Using MACE with MACE-MPA-0, I determine which of 11 elemental crystals has a Debye temperature of 633.3 K, to within 20.0 K, by calculating one candidate after another.

Earlier calculations give the following volume per atom for the candidates.

| candidate | volume per atom (Å³) |
|---|---|
| Ta (bcc) | 18.274 |
| Si (P6_3/mmc) | 20.499 |
| C (R-3) | 5.507 |
| As (Pm-3m) | 20.233 |
| Ag (fcc) | 18.018 |
| Ac (fcc) | 45.159 |
| Te (Pm-3m) | 32.618 |
| Si (diamond) | 20.429 |
| La (fcc) | 36.812 |
| Cr (bcc) | 11.760 |
| Sc (P6/mmm) | 24.170 |

In earlier results for elemental crystals, the ones with a larger volume per atom have mostly shown a lower Debye temperature. This guides which candidate I try next.

My first calculation is for Sc. It gives 331.7 K. With the result below the target, I go to a smaller volume per atom and calculate Ag (18.018 Å³). It gives 207.6 K. With Ag, the value moved away from the target. This shows that the volume per atom is not the only thing that counts. I continue. Since the result falls short of the target, I choose Cr, with a smaller volume per atom of 11.760 Å³. It yields 625.1 K. This is the crystal sought. The search is complete.